At which biaxial strain in the (0001) plane does the maximum atomic spin moment of Ti6CrAlC4 (P-6m2) come to 2.569 μB, within 0.004 μB? This is answered by PBE calculations carried out in Quantum ESPRESSO 7.5. Runs are restricted to -0.5, 0, +0.5 and +1 %, and no other settings can be used.

The calculation at 0 % yields 2.537 μB.

This is too low, and the direction is not yet known, so a second run is made at +1 %. It gives 2.598 μB.

The linear estimate based on the last two runs is +0.52 %. Taking the nearest available setting, +0.5 %, yields 2.567 μB.

The target of 2.569 μB is thus met within the tolerance, and the search is concluded after three runs.